## NaAlSi (P4/nmm) with the pressure varied to match a required lattice parameter c

Using r2SCAN+rVV10 in VASP 6.6.1, we searched for the pressure at which the lattice parameter c of NaAlSi (P4/nmm) equalled 6.968 Å within 0.020 Å. Only 0, 2, 4 and 6 GPa were open to calculation, so the answer had to be chosen from among these values.

A first run was made at 0 GPa. It gave 7.270 Å. Given a value that was too high, and given that pressure usually shortens the lattice parameters, the search moved to 2 GPa. The calculation returned 7.130 Å. From the last two runs, a linear estimate put the target at about 4.3 GPa. The nearest setting we could use was 4 GPa. It gave 7.016 Å. The last step went the right way but not far enough, so the next run was made further on, at 6 GPa. It gave 6.935 Å. We found that the target of 6.968 Å fell between the results for 4 GPa and 6 GPa, which were adjacent settings. Neither was within the tolerance. The best available setting was therefore 6 GPa, with 6.935 Å, and a straight line between the two results suggested about 5.2 GPa.